One at a time, 14 crystals that contain platinum are calculated with PBE in SIESTA until one has a maximum atomic spin moment of 3.013 μB, within 0.100 μB.

Values of density of states near the Fermi level for the candidates come from earlier calculations and are given below.

```
candidate,structure,DOS within 0.2 eV of the Fermi level (states/eV per atom)
Fe3CoPt,P4mm,0.601
CoNi3PdPt3,Pmm2,1.329
Fe3Ni2Pt,P4/mmm,0.723
Co2Pt3Rh,P4/mmm,1.351
Ni2Pt,CdI2 type,1.619
Co2PtRh,Cmmm,1.307
NiCuPt,P3m1,1.231
Fe2CoPt,Immm,0.965
Fe2PdPt,P4/mmm,0.661
CoPt2Rh,C2/m,1.339
Ni2CuPt,P-6m2,1.434
FePt,P4/mmm,0.682
MnCoNi5Pt,Pmmm,1.229
CrFeNiPt,P4mm,0.945
```

For crystals that contain platinum, earlier results link a higher density of states near the Fermi level with a smaller maximum atomic spin moment in most cases. That trend steers the choice of candidate. First candidate: Co2PtRh. It gives 1.896 μB. That is too low, so next comes a crystal with a lower density of states near the Fermi level: CrFeNiPt, at 0.945 states/eV per atom. It gives 2.836 μB. Too low. The next candidate should have a lower density of states near the Fermi level, so Fe3Ni2Pt (0.723 states/eV per atom) is tried. It gives 2.842 μB. The result falls short. Choosing a lower density of states near the Fermi level leads to Fe2PdPt (0.661 states/eV per atom), which gives 3.031 μB. This crystal is the one sought. The search is complete after four runs.